The question addressed here is which of 9 crystals of space group I-4 has a lattice parameter a of 5.6233 Å, within 0.0900 Å. The lattice parameter a is calculated with rSCAN in GPAW 26.7.0, one candidate at a time. The table below lists the candidates together with their mean atomic masses, which are already known.

```
candidate    mean atomic mass (u)
LaScTa2O8                   56.15
LaScNb2O8                   41.47
ZnAlGaSiAs4                 61.23
ZnGaInTe4                  108.62
LaScTaNbO8                  48.81
AlGaSe5                     70.22
AlGaTe5                    104.96
ZnGa2Te4                   102.18
ZnIn2Te4                   115.06
```

In earlier results for crystals of space group I-4, the mean atomic mass and the lattice parameter a mostly rise together: a higher mean atomic mass goes with a larger lattice parameter a. This is used to select candidates.

The first crystal calculated is LaScTaNbO8, with the result 5.2124 Å.

The result lies below the target. Moving to a higher mean atomic mass, the next candidate is ZnAlGaSiAs4, at 61.23 u, and it gives 5.6432 Å.

Having reached the target after two runs, the search ends with this crystal.